The Debye temperature of Pt (fcc) as a function of share of Pt replaced by Ir

For Pt (fcc), the Debye temperature depends on the share of Pt replaced by Ir. We look for the setting that gives 317.48 K, within 10.00 K, using PET-OMAD-S in UPET 0.3.1. Runs can only be made at 0, 25, 50, 75 and 100 %.

We start at 75 %. The result is 405.02 K. We are above the target so far. To learn which way to go, we calculate at 100 % as well, which gives 462.06 K. Following the straight line through the last two runs leads to about 37 %. So the next run is at 25 %, which yields 291.25 K. Since the target falls between the values at 25 % and 75 %, we try 50 %, a setting in between. The result is 346.61 K. The search ends without a match. The results for 25 % and 50 % bracket 317.48 K, yet neither falls within the tolerance. We keep 25 % as the closest, at 291.25 K. A linear estimate places the target near 37 %.